For AlN (zinc blende), the strain along [111] under uniaxial stress is sought at which the band gap equals 3.098 eV to within 0.007 eV. The band gap is calculated with PBEsol using Quantum ESPRESSO 7.5. Calculations could be carried out only at the following settings: 0, +0.8, +1.6 and +2.4 %.

At 0 %, the result was 3.177 eV. Because the first run was made at the extreme setting and its result was too high, the search can proceed in one direction only. The run at +0.8 % followed and gave 3.147 eV. A straight line through the last two runs reaches the target at about +2.11 %. The nearest available setting, +2.4 %, gave 3.079 eV. The last two results, joined by a straight line, indicate roughly +1.95 %. At +1.6 %, the closest setting, the result was 3.114 eV. The target of 3.098 eV is bracketed by the results for +1.6 % and +2.4 %, which are neighbours among the available settings. Both miss the tolerance, so no setting is accepted. The result for +1.6 % is the closest, at 3.114 eV. By linear interpolation the target would be reached at about +1.97 %.